### Setting the uniaxial stress of ScAlMgO4 (R3m) by strain along [11-20] under uniaxial stress

For ScAlMgO4 (R3m), we look for the strain along [11-20] under uniaxial stress that brings the uniaxial stress to 2.9 GPa, to within 0.3 GPa, using PBEsol calculations in VASP. The available settings are limited to -1.6, -0.8, +0.8 and +1.6 %.

The search opens with a run at +0.8 %. The result is 1.5 GPa. +1.6 % comes next, because the value is too low and more stretching needs more tensile stress. This run gives 3.0 GPa. Close enough to 2.9 GPa, so no further runs are needed. An interpolation between the runs puts the exact value of 2.9 GPa at about +1.547 %.